Out of 12 crystals of space group Fm-3m, the goal is one with a density of states near the Fermi level of 0.71 states/eV per atom, within 0.03 states/eV per atom. Candidates are calculated one after another with PBE in CP2K. The crystal structures were relaxed beforehand with LDA, not with the method used for these values.

Here are the candidates with their mean atomic mass, which is known beforehand.

```
candidate  mean atomic mass (u)
Pd3Te                       112
BaSrNb2O6                    51
K2WCl6                       53
Mn6GaAgN2                    54
Ga3Te                        84
K2TaCl6                      52
Mn6ZnGaN2                    49
La2TiMnO6                    48
Mo3Te                       104
La2AlFeO6                    46
La2MnRuO6                    53
La2AlRuO6                    50
```

What helps in picking candidates is that, for crystals of space group Fm-3m, earlier results mostly pair a higher mean atomic mass with a higher density of states near the Fermi level.

First up is K2WCl6, with a density of states near the Fermi level of 0.94 states/eV per atom. The result is above the target, so I moved to a crystal with a lower mean atomic mass, namely La2AlFeO6 (46 u). That gives 0.25 states/eV per atom. A straight line through the last two results puts the target at a mean atomic mass of about 51 u. Of the remaining candidates, BaSrNb2O6 comes nearest (51 u), and it gives 0.24 states/eV per atom. So BaSrNb2O6 didn't follow the trend. Its result is further off, and the mean atomic mass is evidently not all that counts. To bring the value up, the next candidate needs a higher mean atomic mass. That is K2TaCl6, with 52 u, which gives 0.70 states/eV per atom. So this crystal is the one, found after four runs.